For LiNbF6 (R-3), the aim is to find the biaxial strain in the (0001) plane at which the band gap comes to 5.457 eV within 0.005 eV. Calculations with PBE, carried out in GPAW, settle the matter. It should be kept in mind that the available settings are restricted to -3, -2, -1 and 0 %, and no calculation can be performed between or beyond them.

A first calculation at 0 % yields 5.395 eV. The search began at an end of the available settings, where the result proved too low. With every remaining option on the opposite side, the natural next step was -1 %, and it produced 5.430 eV. The last two runs, joined by a straight line, suggest that the target is reached at about -1.8 %. We therefore take -2 %, the nearest setting, and obtain 5.459 eV. The result falls within the tolerance of the target, and the search is complete after three runs.

Taken together, the runs form the sequence set out in the following table.

| strain (%) | band gap (eV) |
|---|---|
| 0 | 5.395 |
| -1 | 5.430 |
| -2 | 5.459 |